Candidates are drawn from 9 crystals that contain sulfur, and for each in turn the density is calculated with r2SCAN+rVV10 in VASP. The aim is a value of 4.174 g/cm³, within 0.100 g/cm³.

The following table gives the known mean atomic mass of every candidate.

```
candidate         mean atomic mass (u)
Mg2SeS (P-4m2)                      40
Zr2SeS3 (P3m1)                      60
HfS2 (Pa-3)                         81
GaInS2 (R3m)                        62
Y2Te2S (R-3m)                       93
Mo2Se3S (P3m1)                      77
TaSnS4 (P-6m2)                      71
Hg2SeS (P-4m2)                     128
Sc2Ge2S5 (P-3m1)                    44
```

Within crystals that contain sulfur, earlier work shows that a higher density is mostly found together with a higher mean atomic mass, and candidates are chosen accordingly. The first candidate is TaSnS4, with a density of 5.615 g/cm³. With the result above the target, Sc2Ge2S5 follows, having a mean atomic mass of 44 u, which is lower. Its result is 3.528 g/cm³. A straight line through the last two results puts the target at a mean atomic mass of about 52 u. Of the candidates left, Zr2SeS3 comes nearest (60 u), and it gives 4.217 g/cm³. As the value meets the target of 4.174 g/cm³ within the tolerance, the search ends with this crystal.